This section determines the biaxial strain in the (001) plane at which HfTi3Si4 (Pm) attains a mean nearest-neighbour distance of 2.498 Å, with a tolerance of 0.001 Å. All runs use PET-OMat-S in UPET 0.3.1. Only the settings -1, -0.5, 0, +0.5 and +1 % can be computed.

At +0.5 %, the calculation yields 2.519 Å. The value so far is too high. It is known that stretching a crystal usually moves its atoms apart. The next setting is therefore -0.5 %, on the side this points to. It gives 2.506 Å. The last two runs define a straight line. It meets the target at roughly -1.12 %, so the next run is at -1 %. The value is 2.498 Å. This value is close enough to the target of 2.498 Å. No further run is needed.